## Searching among crystals of space group Imm2 that contain phosphorus for a crystal with a chosen Debye temperature

Among 14 crystals of space group Imm2 that contain phosphorus, the aim is to find a crystal with a Debye temperature of 399.0 K, within 10.0 K. Each candidate is calculated in turn, using PET-OMat-S in UPET. Each candidate's mean atomic mass is already known and serves as a guide. The values are listed below.

\begin{tabular}{lr}
\hline
candidate & mean atomic mass (u) \\
\hline
Al5AsP3N & 32 \\
GaIn4As2P3 & 77 \\
Ga5AsP3N & 53 \\
In5AsP3N & 76 \\
ZrMoP2 & 62 \\
In3SbAsP & 95 \\
Ta2AsP & 117 \\
Al3AsPN & 33 \\
Al5As2P3 & 38 \\
Al3As2P & 44 \\
AlGa2AsP2 & 51 \\
HfVAsP & 84 \\
AlIn4As4P & 82 \\
NbVAsP & 62 \\
\hline
\end{tabular}

For crystals of space group Imm2 that contain phosphorus, a higher mean atomic mass has mostly been found together with a lower Debye temperature in earlier results. The search uses this to decide which candidate to calculate next.

The search starts with Al3As2P, and the calculation gives 420.1 K.

With the last result too high, AlGa2AsP2 is chosen next for its higher mean atomic mass of 51 u. Its calculation gives 404.6 K.

The target is met by AlGa2AsP2, with 404.6 K, and the workflow finishes after two runs.